# Selection by elastic constant C12 among crystals of space group Fm-3m

The search concerns which of 13 crystals of space group Fm-3m has an elastic constant C12 of 90 GPa to within 6 GPa. Candidates are evaluated one by one using HSE06 in the unnamed plane-wave code. Values of the formation energy from earlier calculations are given below for all candidates.

```
candidate  formation energy (eV/atom)
NbMo3                           -0.09
Mg2Sc6C                         -0.27
Ba2AlRuO6                       -2.33
KBaV2O6                         -2.41
Mg2Sc6O                         -0.67
BaMnF6                          -3.12
CaSiF6                          -3.67
KBaTa2O6                        -2.86
Ba2ZrPdO6                       -2.43
TiRh7                           -0.40
TiPd7                           -0.41
Mg2Sc6N                         -0.48
Sr2ZrPdO6                       -2.43
```

Earlier results for crystals of space group Fm-3m show that a higher formation energy mostly goes with a higher elastic constant C12, and this trend is used to guide the choice of candidates.

The first candidate, TiRh7, yields an elastic constant C12 of 197 GPa. As the result is too high, Ba2ZrPdO6 is calculated next, its formation energy of -2.43 eV/atom being lower. It yields 90 GPa. With this value, the target of 90 GPa is reached, and this crystal was taken as the answer after two runs.